Al2GaInO6 (R3): the biaxial strain in the (0001) plane for a given density

This search looks for the biaxial strain in the (0001) plane that gives Al2GaInO6 (R3) a density of 6.02 g/cm³ ± 0.01 g/cm³. The runs are made with PBEsol in Quantum ESPRESSO. Results can be obtained at -3.6, -2.4, -1.2 and 0 % only.

A first calculation at 0 % yields 5.74 g/cm³. So far the value is too low. It is known that stretching a crystal usually lowers its density. This points to -2.4 % as the next setting. The result is 5.93 g/cm³. The linear estimate from the last two runs is about -3.5 %. The next run uses the nearest available setting, -3.6 %, and gives 6.02 g/cm³. This meets the target of 6.02 g/cm³. The search took three runs.